# Picking a crystal by elastic constant C11 among crystals that contain boron

Task: among 14 crystals that contain boron, find one with an elastic constant C11 of 870 GPa, within 20 GPa. Each candidate is calculated separately with PET-OMAD-S in UPET.

From earlier calculations, the formation energy is already known for each candidate:

<table>
<tr><th>candidate</th><th>formation energy (eV/atom)</th></tr>
<tr><td>In2B3N5 (R3m)</td><td>-0.0999</td></tr>
<tr><td>V2B (CdI2 type)</td><td>-0.2132</td></tr>
<tr><td>Al3InBAs5 (R3m)</td><td>-0.1381</td></tr>
<tr><td>GaAg2BSe4 (I-4)</td><td>-0.2381</td></tr>
<tr><td>B5As2P2N (R3m)</td><td>-0.1168</td></tr>
<tr><td>Hf3AlB8 (P6/mmm)</td><td>-0.7701</td></tr>
<tr><td>Ga2BSbAs2 (P3m1)</td><td>-0.0482</td></tr>
<tr><td>Al2GaInBN5 (R3m)</td><td>-0.6816</td></tr>
<tr><td>InBAs2 (R3m)</td><td>0.2547</td></tr>
<tr><td>HfNb3B8 (P6/mmm)</td><td>-0.8593</td></tr>
<tr><td>BN (wurtzite)</td><td>-1.3683</td></tr>
<tr><td>SrHfB4C4 (P4/m)</td><td>-0.2393</td></tr>
<tr><td>BSi2Sb (I-42d)</td><td>0.1116</td></tr>
<tr><td>CuBTe2 (I-42d)</td><td>0.1632</td></tr>
</table>

For crystals that contain boron, the formation energy and the elastic constant C11 mostly move in opposite directions in earlier results, with a higher formation energy going with a lower elastic constant C11. The choice below follows this. The first candidate is Hf3AlB8, with an elastic constant C11 of 523 GPa. The result is too low, so the search moves to a lower formation energy. For BN, with -1.3683 eV/atom, the value is 881 GPa. Here the search ends, since this is the crystal we wanted.